**Dependence of the band gap of Sr2ZrO4 (I4/mmm) on pressure**

The aim is to find the pressure at which the band gap of Sr2ZrO4 (I4/mmm) reaches 3.33 eV, within 0.01 eV. This is determined by calculations with rVV10 in VASP. Structural relaxation preceded these calculations and was performed with PBEsol. Results may be obtained at 0, 4, 8 and 12 GPa, but not at intermediate or other settings.

The first run, at 8 GPa, gives 3.36 eV. Since the value is too high and its dependence on the setting is not yet known, a further run is made at 12 GPa. It gives 3.37 eV.

The previous step took the value away from the target. On the other side, at 4 GPa, the result is 3.33 eV. As this is within the tolerance of the target value, no further runs were made. The search required three runs.

The table below lists each run in the sequence in which it was performed.

```
pressure (GPa)  band gap (eV)
8                        3.36
12                       3.37
4                        3.33
```